The goal here is to find, among 14 crystals of space group I-4, one with a formation energy of -2.347 eV/atom, within 0.100 eV/atom. Candidates were calculated one after another with PBE in VASP.

Below are the candidates with their mean atomic mass, a property known in advance.

| candidate | mean atomic mass (u) |
|---|---|
| KLi2AgF4 | 29.6 |
| ZrHfSiGeSe8 | 83.5 |
| La3Cr3Bi4 | 140.9 |
| LiScZrHfO6 | 41.8 |
| AlGaAg2Se4 | 78.5 |
| VCrS4 | 38.5 |
| CaTiRuPbO6 | 49.2 |
| ScTa2AlO8 | 46.8 |
| HfNbGe2O8 | 45.4 |
| Mn3Ge5As6 | 69.8 |
| BaSrSnPbO6 | 64.7 |
| GaPO4 | 27.4 |
| Sc2CdS4 | 47.2 |
| PtWS4 | 84.5 |

Among crystals of space group I-4, a higher mean atomic mass has mostly gone with a higher formation energy in earlier results, and the search uses this.

The first candidate is AlGaAg2Se4, whose formation energy comes out at -0.537 eV/atom.

Since the value is too high, the next candidate should have a lower mean atomic mass. That is KLi2AgF4, at 29.6 u, and it yields -2.366 eV/atom.

The search is finished: this is the crystal that was sought, found after two runs.